The aim is to find the share of Se replaced by S that brings the mean nearest-neighbour distance of PbSe (rock salt) to 3.0894 Å, within 0.0050 Å. This is done by a sequence of calculations with PBEsol in CP2K. The settings open to calculation are restricted to 0, 25, 50, 75 and 100 %.

A value of 3.0641 Å results from the first run, at 25 %.
This value is too low. Since a single run does not show in which direction to proceed, a second run is made at 50 %. It gives 3.0392 Å.
The direction of the last step must be reversed, and the run at 0 %, on the other side, gives 3.0890 Å.
The tolerance is thereby met, and no further runs are needed.